## Crystals of space group Cmm2 that contain oxygen: selection by maximum zone-centre phonon frequency without LO shift

This section searches 10 crystals of space group Cmm2 that contain oxygen for one with a maximum zone-centre phonon frequency without LO shift of 768.08 cm⁻¹ to within 4.00 cm⁻¹, calculating the maximum zone-centre phonon frequency without LO shift of each candidate in turn with PBEsol in VASP. The candidates and their bulk modulus, taken from earlier calculations:

<table>
<tr><th>candidate</th><th>bulk modulus (GPa)</th></tr>
<tr><td>HfSiSn2O8</td><td>221</td></tr>
<tr><td>Zr2GeSnO8</td><td>207</td></tr>
<tr><td>Si2GeSnO8</td><td>246</td></tr>
<tr><td>SiGeSn2O8</td><td>218</td></tr>
<tr><td>SiGePb2O8</td><td>178</td></tr>
<tr><td>Hf2SiGeO8</td><td>234</td></tr>
<tr><td>HfSi2GeO8</td><td>253</td></tr>
<tr><td>Hf2GeSnO8</td><td>217</td></tr>
<tr><td>TaNbW2O8</td><td>275</td></tr>
<tr><td>HfGe2SnO8</td><td>214</td></tr>
</table>

For crystals of space group Cmm2 that contain oxygen, earlier results indicate that the maximum zone-centre phonon frequency without LO shift is mostly higher when the bulk modulus is higher. This is used to select candidates. The search begins with HfSiSn2O8, for which the calculated maximum zone-centre phonon frequency without LO shift is 804.75 cm⁻¹. The result is too high. Zr2GeSnO8, with a lower bulk modulus of 207 GPa, follows and gives 766.74 cm⁻¹. This meets the target within the tolerance, and the search among the crystals ends here.